To find a crystal among 10 crystals of space group Pmmn whose Young's modulus is 123.66 GPa, within 10.00 GPa, we run PET-OMAD-S calculations in UPET for one candidate at a time.

The following table gives the volume per atom of the candidates, as found in earlier calculations.

\begin{tabular}{lr}
\hline
candidate & volume per atom (Å³) \\
\hline
WMoSi4 & 13.3 \\
MgCdO2 & 11.3 \\
RuC2 & 9.6 \\
HfTiC2 & 11.1 \\
CuIr & 13.0 \\
YScN2 & 12.7 \\
ScInN2 & 11.8 \\
Ag2PdSn & 17.1 \\
AlAg & 16.1 \\
AlNi & 11.9 \\
\hline
\end{tabular}

In earlier results for crystals of space group Pmmn, the volume per atom and the Young's modulus mostly move in opposite directions, those with a larger volume per atom having a lower Young's modulus. We follow this trend in choosing.

We begin with HfTiC2, which gives 401.83 GPa.

The value lies above the target, so the next candidate should have a larger volume per atom. We choose Ag2PdSn (17.1 Å³) and obtain 87.06 GPa.

The last two results, taken along a straight line, point to a volume per atom of about 16.4 Å³. Among those left, AlAg with 16.1 Å³ is nearest, and it gives 118.25 GPa.

It matches the target of 123.66 GPa, and the search stops with this crystal.